Which pressure brings LuZrAu3Pt (Cm) to the wanted lattice parameter c

I searched for the pressure at which the lattice parameter c of LuZrAu3Pt (Cm) is 6.936 Å, give or take 0.010 Å, using PET-MAD-S 1.6 in UPET 0.3.1. Only 0, 4, 8 and 16 GPa are available as settings for these runs.

First I tried 0 GPa and got 7.201 Å. With the current value too high, and given that pressure usually shortens the lattice parameters, the sensible next step was 4 GPa. It produced 7.117 Å. Going by a straight line through the last two points, about 12.6 GPa should hit the target. The nearest setting, 16 GPa, gave 6.934 Å. Since that falls inside the tolerance, no further runs were needed. In total it took three runs.